### Which of the crystals that contain iron has the maximum zone-centre phonon frequency without LO shift I want?

I had 12 crystals that contain iron and wanted one with a maximum zone-centre phonon frequency without LO shift of 622.1 cm⁻¹, give or take 50.0 cm⁻¹. Using PBEsol in VASP 6.6.1, I calculated the maximum zone-centre phonon frequency without LO shift for one candidate after another.

For each candidate, the mean nearest-neighbour distance is known from earlier calculations. Here are the values.

```
candidate,structure,mean nearest-neighbour distance (Å)
GaFe3N,Pm-3m,2.0202
MnFeCo,I4mm,2.4140
FeCu,P4/mmm,2.4437
MgZnFeH6,F-43m,1.6916
Fe2NiPt,Pmmm,2.4811
CaFeH3,cubic perovskite,1.8765
AlFePdRh,Pmmm,2.5813
AlFe2Co,P4/mmm,2.4358
MnFeNi2,P4/mmm,2.4602
FeNiF4,Cmmm,1.9984
FeRuS4,P2/m,2.2374
FePt2Mo,P4/mmm,2.6849
```

Among crystals that contain iron, earlier results suggest that a larger mean nearest-neighbour distance mostly goes with a lower maximum zone-centre phonon frequency without LO shift. That gave me a way to choose.

The first candidate is MgZnFeH6, and its maximum zone-centre phonon frequency without LO shift comes out as 1961.5 cm⁻¹.

The result is above the target, so I picked FeCu, whose mean nearest-neighbour distance is larger at 2.4437 Å. It gives 284.8 cm⁻¹.

By a straight line through the last two points, the target should lie at a mean nearest-neighbour distance near 2.2924 Å. I chose FeRuS4 (2.2374 Å) and got 479.5 cm⁻¹.

Fitting a straight line to the last two results suggests a mean nearest-neighbour distance of about 2.0863 Å. The nearest remaining candidate, GaFe3N with 2.0202 Å, gives 600.1 cm⁻¹.

So this is the crystal the search was meant to find.